# Locating the biaxial strain in the (001) plane at which CaCoNiGe2 (I-4m2) attains a given maximum atomic spin moment

Using the unnamed code with HSE06, we determine the biaxial strain in the (001) plane at which the maximum atomic spin moment of CaCoNiGe2 (I-4m2) comes to 1.54 μB, allowing a tolerance of 0.01 μB. The geometries were taken from a preceding relaxation with PBEsol. Runs are limited to -3, -2, -1 and 0 %, and no intermediate settings are available.

A first calculation is made at 0 % and gives 1.65 μB. At the extreme setting used first, the value was too high. Settings on one side are therefore the only ones left, and -2 % was tried next. It gave 1.56 μB. The last step went the right way but not far enough, so the next run is at -3 %, further on. It gives 1.54 μB. The target value is thus reached within the tolerance, and the search ends at this point.

All runs mentioned in this section appear in the table that follows, arranged in the order of their execution.

<table>
<tr><th>strain (%)</th><th>max. spin moment of an atom (μB)</th></tr>
<tr><td>0</td><td>1.65</td></tr>
<tr><td>-2</td><td>1.56</td></tr>
<tr><td>-3</td><td>1.54</td></tr>
</table>